# Screening crystals of space group Ima2 for a set value of mean nearest-neighbour distance

Which of 15 crystals of space group Ima2 has a mean nearest-neighbour distance of 1.9506 Å, within 0.0400 Å? The mean nearest-neighbour distance is calculated with PET-OMAD-S in UPET, one candidate at a time. Listed below is the mean atomic mass, already available, for each candidate.

| candidate | mean atomic mass (u) |
|---|---|
| Al2GaInAsP3 | 51 |
| SiGeC | 38 |
| Zn2SeS | 60 |
| ZrSnN2 | 59 |
| HfMoSi | 101 |
| ZrWC | 96 |
| GeO2 | 35 |
| ZrWGe | 116 |
| ZrWSi | 101 |
| TiSiC2 | 25 |
| GaInTeSe | 98 |
| CO2 | 15 |
| GaInSb2 | 107 |
| ZrHfAl | 99 |
| SrTaP2Br | 82 |

Earlier results for crystals of space group Ima2 show that those with a higher mean atomic mass mostly have a larger mean nearest-neighbour distance. This guides the choice.

For the first candidate, Al2GaInAsP3, the calculated mean nearest-neighbour distance is 2.4030 Å. Since the value is too high, the search moves to a lower mean atomic mass. TiSiC2, with 25 u, gives 1.9313 Å. This is the crystal sought. The search ends after two runs.